**Locating a target work function among films that contain phosphorus**

The question is which of 9 films that contain phosphorus has a work function of 5.169 eV, within 0.030 eV. The work function is calculated with PBEsol in GPAW 26.7.0, one candidate at a time.

The mean nearest-neighbour distance of each candidate, known from earlier calculations, is listed below.

| candidate | crystal structure | film | mean nearest-neighbour distance (Å) |
|---|---|---|---|
| WP2(010) | Cmc2_1 | 16.7 Å | 2.27 |
| As3P(10-11) | R-3m | 21.7 Å | 2.41 |
| TaNbAsP(010) | Cm | 8.4 Å | 2.49 |
| CoP(100) | – | 8 Å, P at the surface | 2.18 |
| TiP(11-20) | P6_3/mmc | 8.6 Å | 2.38 |
| Na3P(10-10) | P6_3/mmc | 8.5 Å | 2.69 |
| VP(10-10) | NiAs type | 8.0 Å | 2.33 |
| In2AsP(11-20) | R-3m | 7.8 Å | 2.64 |
| V3P2S(10-10) | – | 8 Å, S at the surface | 2.32 |

Among films that contain phosphorus, a larger mean nearest-neighbour distance has mostly come with a smaller work function in earlier results, which guides the selection.

The first candidate is V3P2S(10-10), with a work function of 4.389 eV.

This result is too low, so a crystal with a smaller mean nearest-neighbour distance is taken next: CoP(100), with a mean nearest-neighbour distance of 2.18 Å. It gives 5.169 eV.

This crystal is therefore the one sought, found after two runs.